A search through crystals of three elements for a wanted value of effective electron mass

Problem: among 12 crystals of three elements, find one with an effective electron mass within 0.02 mₑ of 1.35 mₑ. Method: LDA (VWN), in FLEUR, calculating one candidate after another. Before these calculations, the structures were relaxed with a different method, rev-vdW-DF2. From earlier calculations we already know the minimum direct gap of every candidate. These values are collected in the following table.

```
candidate	structure	minimum direct gap (eV)
Sc2Ge2Se5	P-3m1	0.72
MgSnS2	P4mm	1.11
Sn2SeS	P2_1/m	0.75
Ge2SeS	Pmn2_1	1.00
Ge3SnSe4	Pm	0.75
Ba2Bi2Se5	P-3m1	0.41
Sn4SeS3	Pm	0.83
MgGeO2	P4mm	2.12
Sr2Bi2Se5	P-3m1	0.53
LaTeCl	P6_3mc	2.24
CdPbO2	P4mm	1.58
Ge2SeS	P2_1/m	1.02
```

We can be guided by a trend seen before in crystals of three elements: those with a larger minimum direct gap mostly have a larger effective electron mass. The first candidate is CdPbO2, and its effective electron mass comes out as 0.68 mₑ. This is too low, so we turn to a crystal with a larger minimum direct gap: LaTeCl, with 2.24 eV. It gives 1.35 mₑ. The result fits the target of 1.35 mₑ, so this is the crystal we wanted. In all, the search took two runs.